The aim is to find the strain along [100] under uniaxial stress at which LaTaO4 (Cmc2_1) has a band gap of 3.304 eV within 0.030 eV, using vdW-DF3-opt2 calculations in Quantum ESPRESSO. The geometries come from a prior relaxation with r2SCAN. Runs are available only at -3, -1.5, 0, +1.5 and +3 %.

A first calculation at 0 % yields 3.392 eV.

Too high, but one run gives no direction. A second run at +3 % yields 3.126 eV.

A linear estimate from the last two runs puts the target near +1.0 %. The closest setting available is +1.5 %, and it yields 3.228 eV.

Neither 0 % nor +1.5 % gives a result within the tolerance, although the target of 3.304 eV falls between them. These are neighbouring settings, so no other choice remains. The closest result is 3.228 eV, for +1.5 %, and a straight line between the two points reaches the target at about +0.8 %.